At what share of O replaced by F does Li3BiO4 (P2/c) reach a gap between filled and empty levels of 0.03 eV, to within 0.07 eV? Calculations with r2SCAN+D3(BJ) in the unnamed code can settle this. The crystal structures were relaxed beforehand with r2SCAN, not with the method used for these values. For this one, runs can be done at 0, 4.17, 6.25 and 12.5 % and nowhere in between.

Starting at 4.17 %, the run gives 0.40 eV. Too high, but a single run doesn't show the trend. A second run at 0 % gives 2.14 eV. Wrong direction. Trying the other side, at 6.25 %, gives 0.18 eV. That step went the right way but not far enough, so the next run is further on, at 12.5 %. It gives 0.00 eV. That meets the target within the tolerance, and the search ends here. Interpolated between the runs, the setting for exactly 0.03 eV is about 11.46 %.